Among 13 crystals that contain lead, I am looking for one with a maximum zone-centre phonon frequency without LO shift of 431 cm⁻¹, within 40 cm⁻¹. I calculate the maximum zone-centre phonon frequency without LO shift one candidate at a time with PET-MAD-S 1.6 in UPET. Earlier calculations already provide the mean nearest-neighbour distance of each candidate. I list these values here.

| candidate | mean nearest-neighbour distance (Å) |
|---|---|
| Na2SrPbS4 (I-42m) | 2.6364 |
| Si2Ge3Pb5 (Cm) | 2.6314 |
| ZnPbS2 (P3m1) | 2.4674 |
| SnPbB12 (P4/mmm) | 1.8805 |
| K2PbBrF6 (Fm-3m) | 2.4161 |
| PbBPF10 (P-62m) | 1.5999 |
| Pb5Te2S3 (R-3m) | 3.0619 |
| ZnPb2TeSe2 (I4/mmm) | 2.8583 |
| SnPb4Te5 (I4/mmm) | 3.2386 |
| HgSnPb2Te4 (P4/mmm) | 3.1770 |
| GePb2C (P3m1) | 2.4317 |
| HgPbSe2 (R-3m) | 2.9492 |
| Hg3Pb2Te4Se (Imm2) | 2.8205 |

Earlier results for crystals that contain lead show that those with a larger mean nearest-neighbour distance mostly have a lower maximum zone-centre phonon frequency without LO shift, and I used this to guide my choice.

The first calculation, for PbBPF10, gives 1085 cm⁻¹. Above target, so the next candidate is ZnPbS2, with a larger mean nearest-neighbour distance of 2.4674 Å. It gives 299 cm⁻¹. From a linear estimate over the last two runs, the mean nearest-neighbour distance should be about 2.3217 Å. The closest remaining candidate is K2PbBrF6 at 2.4161 Å, which gives 487 cm⁻¹. The value is above the target. I therefore chose GePb2C, with its larger mean nearest-neighbour distance of 2.4317 Å, and got 447 cm⁻¹. This crystal meets the target of 431 cm⁻¹, and I stopped the search here.